## Looking through crystals of four elements for a target density

This search goes through 11 crystals of four elements, calculating one density at a time with LDA in SIESTA 5.4.2, until one comes within 0.10 g/cm³ of 4.65 g/cm³.

Before the search begins, the mean atomic mass is known for every candidate. The table lists these values.

\begin{tabular}{lr}
\hline
candidate & mean atomic mass (u) \\
\hline
ZrTiI2N2 (Pmm2) & 70.15 \\
InBi2SbSe6 (R3m) & 112.84 \\
ZnCdHgTe3 (P3m1) & 126.86 \\
AlGe2SbS5 (P3m1) & 50.48 \\
Mg2SiGeO6 (R3) & 24.53 \\
CoAu2PtSi4 (Pm) & 95.04 \\
CdSnTeSe (R3m) & 109.42 \\
CsTiSeO (Pmm2) & 68.94 \\
Ti3V3Al2C4 (P-3m1) & 33.20 \\
HfAg4Se2S2 (P-42\_1m) & 92.45 \\
Sr2ZnWO6 (Fm-3m) & 52.05 \\
\hline
\end{tabular}

We can narrow the search with a trend seen in earlier results for crystals of four elements: those with a higher mean atomic mass mostly also have a higher density. The first candidate is InBi2SbSe6, with a density of 7.05 g/cm³. Since the result is above the target, we look for a lower mean atomic mass. CsTiSeO, at 68.94 u, gives 4.59 g/cm³. The search ends here, as this crystal matches what we were looking for.